To locate the pressure giving a lattice parameter a of 3.705 Å (within 0.007 Å) for Bi2SO2 (Pnnm), a series of AM05 calculations was run in VASP 6.6.1. The grid of settings comprised 0, 4, 8, 12 and 16 GPa only.

The initial setting was 0 GPa, giving 3.830 Å. The result was too high. It is known that pressure usually shortens the lattice parameters. The search therefore moved to 4 GPa, and this run gave 3.778 Å. According to a linear estimate based on the last two runs, the target lay at about 9.6 GPa. The next run was therefore made at 8 GPa, giving 3.741 Å. A linear estimate from the last two runs placed the target near 11.9 GPa, so the next run was made at 12 GPa, the closest available setting. It gave 3.709 Å. This lay close enough to the target of 3.705 Å, and the search stopped after four runs.